We have 12 crystals that contain phosphorus and want one with a bulk modulus of 226 GPa, give or take 7 GPa. The bulk modulus is obtained from r2SCAN calculations in VASP 6.6.1, for one candidate after another.

For reference, the table below lists the volume per atom of every candidate, taken from earlier calculations.

```
candidate           volume per atom (Å³)
In6SbAsP4 (C222)                  27.627
CsMg4As2P (P4/mmm)                26.293
CuSnPF (P4/mmm)                   17.176
InBPN (P3m1)                      13.886
ZrPN3 (Amm2)                      14.522
AlBPN (P3m1)                      11.450
Al4AsP3 (I-42m)                   21.045
TaP (WC type)                     15.805
K5Ca2P3 (I4/mmm)                  31.185
B2PN (P3m1)                        8.785
Al2BAsP2 (I-4m2)                  18.075
CdP4 (P2_1/c)                     20.636
```

Among crystals that contain phosphorus, a larger volume per atom has mostly gone together with a lower bulk modulus in earlier results, and we use this to choose.

We start with Al4AsP3, whose bulk modulus comes out as 87 GPa.

Too low. The next candidate, B2PN, has a smaller volume per atom (8.785 Å³) and gives 226 GPa.

This result is within the tolerance of the target value, so the search stops, having needed two runs.